Calculations with MACE-MPA-0 in MACE 0.3.16 are used to find, among 15 crystals that contain phosphorus, one with an elastic constant C11 of 78 GPa within 6 GPa. Each calculation treats a single candidate. The following table lists the candidates together with their mean nearest-neighbour distance, taken from earlier calculations.

```
candidate    structure  mean nearest-neighbour distance (Å)
NiSn3P4          I-42m                               2.3258
Re3P             I-42m                               2.4036
Cs4ZnAsP           R3m                               3.0272
InBPN             P3m1                               1.8257
Al6GaAs6P          R3m                               2.4542
La4P2O3          P-6m2                               2.5743
In4As3P          I-42m                               2.6222
MgIn2SbP        P6_3mc                               2.7740
CaIn2SbP        P6_3mc                               2.8250
AlP               Pa-3                               2.3281
Cu2PS4           I-42m                               2.1329
InTlP2             R3m                               2.5918
B5Sb2AsP2          R3m                               2.0511
Al8Sb3As3P2       P3m1                               2.4902
In6SbAs4P           R3                               2.6541
```

In earlier results for crystals that contain phosphorus, the mean nearest-neighbour distance and the elastic constant C11 mostly move in opposite directions, a larger mean nearest-neighbour distance corresponding to a lower elastic constant C11. This trend directs the search.

For La4P2O3, the first candidate, the calculation gives 120 GPa. The result exceeds the target. The next candidate is therefore In6SbAs4P, whose mean nearest-neighbour distance is larger at 2.6541 Å. Its result is 80 GPa. The crystal sought has thereby been found, after two runs in total.